Search among crystals of three elements for a crystal with a prescribed volume per atom

We sought which of 10 crystals of three elements has a volume per atom of 19.4 Å³, within 0.4 Å³, calculating the volume per atom one candidate at a time with r2SCAN in VASP 6.6.1. Each candidate's mean atomic mass, known in advance, is listed below.

| candidate | structure | mean atomic mass (u) |
|---|---|---|
| KGaO2 | R-3m | 35.20 |
| In2Ni3Bi2 | C2/m | 117.67 |
| CdPbS2 | P-4m2 | 95.93 |
| Na3ScF6 | Fm-3m | 22.79 |
| In5BN6 | P31m | 55.75 |
| Al2RhRu | Heusler | 64.49 |
| Ti2SiGe | Cmmm | 49.11 |
| NbAl3C4 | Cmmm | 27.74 |
| AlWSe4 | Cmmm | 87.78 |
| MgCd4Ag5 | P4/mmm | 101.33 |

Earlier results for crystals of three elements show that those with a higher mean atomic mass mostly have a larger volume per atom. This guides the choice among the candidates.

Calculated first, KGaO2 has a volume per atom of 12.1 Å³.

Being too low, this led us to a candidate with a higher mean atomic mass, namely Al2RhRu (64.49 u), for which the calculation gives 13.2 Å³.

Since the result falls short of the target, we moved to a higher mean atomic mass and calculated MgCd4Ag5 (101.33 u), obtaining 18.6 Å³.

The value lies below the target, and the next candidate, In2Ni3Bi2, has a higher mean atomic mass of 117.67 u. It yields 19.2 Å³.

This matches the target of 19.4 Å³ within the tolerance, so this crystal is the one in question.